Task: find the biaxial strain in the (0001) plane at which the density of BiSb3Te4Se2 (R3m) reaches 6.712 g/cm³ within 0.010 g/cm³, using PBE+D3(BJ) calculations in VASP. Only the settings 0, +1, +2 and +3 % are available for runs.

A first run at 0 % yields 6.850 g/cm³. So far the value is too high, and stretching a crystal usually lowers its density. This points to +2 %, giving 6.732 g/cm³. Right direction, not far enough, so +3 % is next: 6.678 g/cm³. Between neighbouring settings +2 % and +3 % the result passes 6.712 g/cm³ without coming within the tolerance. Best: +2 %, 6.732 g/cm³. Interpolated estimate: about +2.4 %.